To determine at which strain along [001] under uniaxial stress the density of Th2CeO6 (Immm) comes to 8.94 g/cm³ (within 0.01 g/cm³), we performed a series of MACE-MPA-0 calculations with MACE. Runs can be carried out only at -1.6, -0.8, 0, +0.8 and +1.6 %, with no intermediate settings.

The search starts at -0.8 % with a result of 9.01 g/cm³. With the current value too high, the choice of the next setting follows from the fact that stretching a crystal usually lowers its density. Accordingly, 0 % is calculated next and yields 8.98 g/cm³. From a straight line through the last two points, the target should lie at roughly +1.07 %. The run at +0.8 %, the nearest setting available, yields 8.96 g/cm³. The linear estimate based on the last two runs is about +1.60 %, and the closest setting that can be used, +1.6 %, gives 8.94 g/cm³. With this result inside the tolerance, the search stops, having taken four runs in total.

The following table gathers the complete set of runs from the preceding discussion, ordered as they were made.

```
strain (%)	density (g/cm³)
-0.8	9.01
0	8.98
0.8	8.96
1.6	8.94
```